For ScIn3N4 (Pm-3m), the share of N replaced by C giving a lattice parameter a of 4.702 Å, to within 0.002 Å, was sought through a series of calculations with PBE in SIESTA. Calculations could be carried out only at 0, 6.25, 12.5 and 25 %.

Starting at 12.5 %, the calculation returned 4.711 Å. The result exceeded the target, but one run alone did not indicate the direction. A second run at 25 % gave 4.727 Å. A straight line through the last two runs reached the target at about 5.5 %. The nearest available setting, 6.25 %, gave 4.703 Å. This met the tolerance, and the search stopped after three runs.